This search covers 10 crystals that contain barium. The aim is a formation energy of -1.9710 eV/atom, within 0.0900 eV/atom, calculated with PBE in VASP 6.6.1, one crystal after another. Earlier calculations supply the volume per atom of the candidates. They appear in the following table.

| candidate | volume per atom (Å³) |
|---|---|
| BaMn2Al9 (C2/c) | 19.30 |
| Ba2ZrSnO6 (Fm-3m) | 14.91 |
| Ba2ZrS4 (I4/mmm) | 28.35 |
| Ba2AgAuP2 (P-6m2) | 26.55 |
| BaSrPb2S4O16 (Pm) | 14.15 |
| Ba2SrPbO (P4/mmm) | 32.33 |
| Ba3SiGe2Sn3 (R32) | 32.38 |
| BaZnNF (P4/nmm) | 16.46 |
| Ba4Mn2Cd3As6 (Cmcm) | 27.83 |
| BaCaZrTiO6 (F-43m) | 13.47 |

Earlier results for crystals that contain barium show that those with a larger volume per atom mostly have a higher formation energy. This guides the choice of candidates.

1. We begin the search at Ba2SrPbO, which yields -1.3710 eV/atom.
2. We need a lower value and turn to Ba2ZrS4, with a smaller volume per atom of 28.35 Å³. It returns -1.9083 eV/atom.

This is the crystal we want, and the search ends.